The task: find, among 13 crystals that contain silicon, a crystal whose density of states near the Fermi level comes within 0.010 states/eV per atom of 0.232 states/eV per atom. Quantum ESPRESSO computes one candidate after the other with LDA. A prior relaxation with rev-vdW-DF2 fixes the crystal structures used here.

The mean atomic mass of every candidate is already known, as the table below lists.

```
candidate   structure  mean atomic mass (u)
Si3Ge2SnC2       P3m1                    47
SiPbSb2           R3m                   120
SiGe             R-3m                    50
HfSi4Ge2C3        R3m                    47
Hf2Si3GeC4        R3m                    56
Si2C3             R3m                    18
HgSiPN          P-6m2                    68
Si4GeC5           R3m                    25
Si2SnC            R3m                    47
Si4Ge2SnC3        R3m                    41
Si3C2            Imm2                    22
Si2GeC3          P3m1                    27
Si4GeC3           R3m                    28
```

Earlier data on crystals that contain silicon suggest that the mean atomic mass and the density of states near the Fermi level rise together: a higher mean atomic mass mostly comes with a higher density of states near the Fermi level. The choice of candidates follows this. HgSiPN goes first, with a density of states near the Fermi level of 0.900 states/eV per atom. Too high. We turn to Si2C3, whose mean atomic mass is lower at 18 u, and obtain 0.133 states/eV per atom. On a straight line, the target sits at a mean atomic mass around 24 u. We pick Si4GeC5, whose mean atomic mass of 25 u comes closest, and obtain 0.169 states/eV per atom. The last two results, joined by a straight line, suggest a mean atomic mass of about 37 u. Among those left, Si4Ge2SnC3 (41 u) fits best. Its result is 0.227 states/eV per atom. With that, the search finds its crystal and ends.